Using Stillinger-Weber in LAMMPS, we look for the strain along [0001] under uniaxial stress that brings the volume per atom of Zn3CdS4 (P3m1) to 21.104 Å³, within 0.010 Å³. We can run calculations at 0, +0.8, +1.6 and +2.4 % and at no other settings.

The search begins with a run at 0 %, giving 20.961 Å³. As stretching a crystal usually gives it more volume, and the result so far is too low, +1.6 % is tried next. It yields 21.099 Å³. The result lies within the tolerance, which ends the search after two runs.